Adjusting thickness of a film with (100) faces to reach a chosen ionisation energy in Al3Sb2P (Imm2)

This workflow looks for the thickness of a film with (100) faces that brings the ionisation energy of Al3Sb2P (Imm2) to 5.193 eV, allowing a deviation of 0.007 eV, and answers the question with PBEsol calculations in GPAW. The available settings are 4.2, 6.3, 8.4 and 10.5 Å, and runs at any other setting are not possible.

The initial run is made at 8.4 Å and returns 5.179 eV. As the result is too low and the direction of change is not yet known, the workflow tries 10.5 Å next and obtains 5.141 eV. The previous step went in the wrong direction, so the workflow turns to 6.3 Å, on the opposite side, where it obtains 5.196 eV. Since the result falls inside the tolerance, the search is complete after three runs.